**A crystal with the wanted shear modulus among crystals that contain chlorine**

Question: which of 14 crystals that contain chlorine reaches a shear modulus of 15.4 GPa, to within 1.0 GPa? Candidates are run one after another with PBEsol in SIESTA 5.4.2.

Here is the volume per atom for each candidate, taken from earlier calculations.

| candidate | structure | volume per atom (Å³) |
|---|---|---|
| BaNa4S2Cl2 | P4/mmm | 29.514 |
| SrCaNCl | R3m | 20.450 |
| YH2Cl | P6/mmm | 16.205 |
| Na6Se2ClO8F | Fm-3m | 15.718 |
| Li4BrCl3 | R-3m | 17.406 |
| Cs2YAgCl6 | Fm-3m | 29.547 |
| K2PtCl6 | Fm-3m | 24.985 |
| RbAg3IBrCl2 | P4/mmm | 27.009 |
| RbKWCl6 | F-43m | 25.876 |
| Li4AgCl5 | I4/mmm | 17.805 |
| NaCl | rock salt | 22.194 |
| CsNa3Cl4 | Pm-3m | 29.603 |
| KICl2 | R-3m | 31.017 |
| Bi4PClO4 | C2/m | 18.526 |

For crystals that contain chlorine, earlier results point to a rule: a larger volume per atom usually means a lower shear modulus. That guides the choice of candidates. We start with Li4BrCl3, which gives 23.9 GPa. That is too high, so next comes a crystal with a larger volume per atom: NaCl, at 22.194 Å³. It gives 15.3 GPa. This is the crystal the search was after, found after two runs.